Among 13 point defects in crystals that contain mercury, one with a defect formation energy of 0.80 eV within 0.09 eV is sought. Candidates are calculated one after the other with PET-OMAD-S using UPET 0.3.1.

Values of the maximum shift of a host atom, obtained in earlier calculations, are available for all candidates and are given below.

```
candidate,crystal structure,defect,max. shift of a host atom (Å)
LaHg2,P6/mmm,"Hg vacancy, cell of 35 atoms",0.2
CdHgSeS,R3m,"Hg-on-Cd antisite, cell of 28 atoms",0.0
ZnHg2Te3,C2,"Zn vacancy, cell of 23 atoms",0.3
Cd2HgTe3,I-4m2,"Cd interstitial, cell of 31 atoms",2.7
CdHgTeS,P-4m2,"Hg vacancy, cell of 31 atoms",0.6
Zn3CdHg3Te7,R3m,"Hg-on-Zn antisite (site 2 of 3), cell of 42 atoms",0.2
Zn3Hg2SeS4,R3m,"S vacancy (site 2 of 4), cell of 29 atoms",0.6
CdHg2Te3,P3m1,"Cd vacancy, cell of 23 atoms",0.4
Al3InHg2Se8,C2,"Se vacancy (site 1 of 4), cell of 27 atoms",1.4
Cd5HgTe3S3,Pm,"Cd vacancy (site 2 of 5), cell of 23 atoms",1.3
Hg4Te3S,Pmm2,"Te-on-S antisite, cell of 32 atoms",0.2
Zn7HgTe2S6,P3m1,"Te-on-S antisite (site 2 of 6), cell of 48 atoms",0.2
Hg2SeS,P-4m2,"Se-on-S antisite, cell of 32 atoms",0.1
```

As earlier results for point defects in crystals that contain mercury show, those with a larger maximum shift of a host atom mostly have a higher defect formation energy as well, and this relationship informs the order in which candidates are examined.

For the Cd vacancy in Cd5HgTe3S3, the first crystal considered, the defect formation energy comes out as 2.22 eV. The result is above the target, which points to a crystal with a smaller maximum shift of a host atom. For the Hg-on-Cd antisite in CdHgSeS, with a maximum shift of a host atom of 0.0 Å, the value obtained is 0.84 eV. This crystal is therefore the one that was sought, and the search ends after two runs.